At which biaxial strain in its plane does the mean nearest-neighbour distance of Bi2Te2Se (single layer) reach 3.0698 Å, within 0.0020 Å? This is answered by calculations with PBE in VASP. Only the settings 0, +1, +2 and +3 % can be computed.

Starting at 0 %, the calculation gives 3.0453 Å. So far the value is too low. It is known that stretching a crystal usually moves its atoms apart. The search therefore moves to +2 %, with the result 3.0637 Å.

From a linear estimate based on the last two runs, the target should be reached at roughly +2.7 %. The nearest available setting is +3 %, so the next run is made there. It gives 3.0732 Å. Thus no setting qualifies. The target of 3.0698 Å is bracketed by +2 % and +3 %, adjacent in the list of settings, and both fall outside the tolerance. Closest: +3 %, with 3.0732 Å. Linear interpolation between the two results: about +2.6 %.